The question addressed was at what share of Zr replaced by Ti the maximum zone-centre vibration frequency of Zr3HfO8 (P-4m2) would be 669 cm⁻¹, with a tolerance of 2 cm⁻¹. It was answered by a series of PBE calculations in VASP. Runs were possible only at the following settings: 0, 33.3, 66.7 and 100 %.

The initial setting was 0 %, for which 635 cm⁻¹ was obtained. Because the opening run sat at an extreme of the range and its result fell short of the target, the search continued from the one side left open. Setting 33.3 % was tried next and yielded 670 cm⁻¹. This value satisfied the tolerance set for the target, and the search finished after two runs in total.